## LaLuAl2O6 (I-42m): minimum direct gap controlled by biaxial strain in the (001) plane

We look for the biaxial strain in the (001) plane that brings the minimum direct gap of LaLuAl2O6 (I-42m) to 3.61 eV, within 0.02 eV, using PBEsol calculations in VASP. The accessible settings are limited to -2, -1, 0, +1 and +2 %.

At 0 % the first run gives 3.82 eV. Too high. With one run the direction is unknown, so a second run is made at -2 %. It gives 3.60 eV. That is within the tolerance. The search stops here, after two runs.